Setting the volume per atom of TaNb5N6 (Pmm2) through the strain along [100] under uniaxial stress

This section describes how I searched for the strain along [100] under uniaxial stress at which the volume per atom of TaNb5N6 (Pmm2) equals 10.963 Å³ within 0.010 Å³, with calculations at the MACE-MPA-0 level in MACE. Only -2, -1, 0, +1 and +2 % can be used as settings.

At 0 %, the first calculation yields 10.917 Å³. The value so far is too low. Since stretching a crystal usually gives it more volume, I moved to +2 %, which gave 11.015 Å³. A linear estimate from the last two points gives about +0.9 %, so I chose the nearest available setting, +1 %. This yields 10.966 Å³. That is close enough to the target of 10.963 Å³, and no further runs were needed.